Screening crystals of space group Pm-3m by volume per atom

Using GFN1-xTB in tblite 0.8.0, we calculate the volume per atom of 12 crystals of space group Pm-3m one at a time until one reaches 19.16 Å³, within 0.60 Å³.

The mean atomic mass is known for all candidates. The table collects it.

\begin{tabular}{lr}
\hline
candidate & mean atomic mass (u) \\
\hline
V4C3N & 31.73 \\
Al4AsP3 & 34.47 \\
ScGa3N4 & 38.77 \\
B4PN3 & 14.53 \\
V3WC4 & 48.09 \\
Ga3InAs4 & 77.96 \\
Nb15Ga & 91.46 \\
CuAg3Br4 & 88.35 \\
Ga3InP4 & 55.99 \\
Ag4BrCl3 & 77.22 \\
B4P3N & 18.77 \\
TiGa3N4 & 39.13 \\
\hline
\end{tabular}

The choice follows a trend seen in earlier results for crystals of space group Pm-3m. Those with a higher mean atomic mass mostly have a larger volume per atom.

The first candidate is V4C3N. It gives 8.65 Å³. That is too low, so we turn to a crystal with a higher mean atomic mass: Ga3InAs4, with 77.96 u. It gives 19.05 Å³. With this crystal the search is complete after two runs, since it is the one we are looking for.